Finding among crystals of three elements a crystal with a target density

We searched among 12 crystals of three elements for one with a density of 10.239 g/cm³, within 0.200 g/cm³, calculating the density of one candidate at a time with PBE in VASP 6.6.1.

We already had the mean atomic mass for all candidates, as shown in the table.

| candidate | structure | mean atomic mass (u) |
|---|---|---|
| Zr5AlSb3 | P6_3/mcm | 94.3 |
| ZrTi5N6 | C2/m | 34.6 |
| NbAlMo2 | Heusler | 77.9 |
| LiGdHg2 | Heusler | 141.3 |
| Lu2YN3 | Immm | 80.1 |
| TiFe2O5 | Cmcm | 29.9 |
| GaInN2 | P4/mmm | 53.1 |
| ZnGeO3 | Cm | 37.2 |
| Si3Ge4Sn | Cc | 61.7 |
| Al5InN6 | R32 | 27.8 |
| KGaBr3 | R3c | 69.7 |
| Al2Ga3As5 | I-4m2 | 63.8 |

Earlier data on crystals of three elements showed a higher mean atomic mass mostly paired with a higher density. The next candidate was chosen with this in mind.

Starting with Si3Ge4Sn, we found a density of 4.329 g/cm³. The last value fell short of the target, so LiGdHg2, with its higher mean atomic mass of 141.3 u, was calculated next, giving 10.100 g/cm³. The result was within the tolerance of the target, which identified this crystal as the one sought.